On the choice of share of S replaced by Se for a given formation energy of Sc4S3O3 (R32)

The aim is to find the share of S replaced by Se at which the formation energy of Sc4S3O3 (R32) reaches -2.34 eV/atom, within 0.01 eV/atom. This is determined by a series of SevenNet-l3i5 calculations in SevenNet. Within this study, a crystal can be evaluated at 0, 33.3, 66.7 and 100 % only.

At 0 %, the initial calculation yields -2.52 eV/atom. The first run used the extreme setting, and the value it gave is too low. Only settings on one side of the range remain, so 66.7 % is tried next. It gives -2.40 eV/atom. The previous step went the right way without going far enough. A run at 100 %, beyond it, yields -2.34 eV/atom. This is within the tolerance around the target, and no further runs are needed. The search required three runs in total.